We want to find, among 13 crystals of space group P31m, one with a Young's modulus of 133.9 GPa, give or take 10.0 GPa. Candidates are calculated one after another with PET-MAD-S 1.6 in UPET.

The mean nearest-neighbour distance of each candidate is already known from earlier calculations and is listed below.

```
candidate    mean nearest-neighbour distance (Å)
Zr3Hf3C5N                                  2.312
Al5GaAs6                                   2.457
Al5GaSb6                                   2.671
Ta4CN                                      2.161
GaB5P6                                     2.000
Zn5CdTe3Se3                                2.525
TiMoC                                      2.114
SiGe6Sn5                                   2.550
Al5GaN6                                    1.893
Sc5AlN6                                    2.050
Al3GaB2N6                                  1.704
Zr3Hf3CN5                                  2.276
Al5GaP6                                    2.368
```

Earlier results for crystals of space group P31m show that those with a larger mean nearest-neighbour distance mostly have a lower Young's modulus, which guides the choice.

Starting with Ta4CN, the result is 328.6 GPa.

This is above the target, so we move to a crystal with a larger mean nearest-neighbour distance, namely SiGe6Sn5 (2.550 Å), which gives 79.3 GPa.

The last two results, taken on a straight line, reach the target at a mean nearest-neighbour distance of approximately 2.465 Å. The candidate closest to this value is Al5GaAs6 (2.457 Å), for which the result is 99.5 GPa.

The linear estimate from the last two results is a mean nearest-neighbour distance of about 2.299 Å. The closest remaining candidate is Zr3Hf3C5N, at 2.312 Å, which gives 328.1 GPa.

From a straight line through the last two results, the mean nearest-neighbour distance we want is about 2.435 Å. The nearest remaining candidate is Al5GaP6 (2.368 Å), giving 121.1 GPa.

Outcome: no match. The mean nearest-neighbour distance being sought should lie between 2.312 Å and 2.368 Å, judging by the results and the rule behind the search, yet no untried candidate has a mean nearest-neighbour distance in that interval. The best we managed was 121.1 GPa, for Al5GaP6.